The task is to find, among 8 crystals that contain cadmium, one with an effective hole mass of 0.47 mₑ to within 0.01 mₑ. Candidates are calculated one by one with PBE in Elk 10.4.9. The geometries were taken from an earlier relaxation with PBEsol. For each candidate, the band gap has already been calculated. The values are as follows.

```
candidate	structure	band gap (eV)
MgZnCdS3	P3m1	1.812
MgCdSeS	P3m1	1.755
CdSe	wurtzite	0.651
CdZnS2	P-4m2	1.502
Mg2ZnCdTe4	P-4m2	1.550
MgZnCdTe3	P3m1	1.105
CaCd2As2	P-3m1	0.354
MgCdTe2	P-4m2	1.529
```

Among crystals that contain cadmium, a larger band gap has mostly gone with a larger effective hole mass in earlier results, and the choice is guided by this. MgZnCdTe3 is taken first. Its effective hole mass is 0.24 mₑ. With the result below the target, MgZnCdS3 follows, having a band gap of 1.812 eV, which is larger. Its result is 0.47 mₑ. As the value meets the target of 0.47 mₑ within the tolerance, the search ends with this crystal.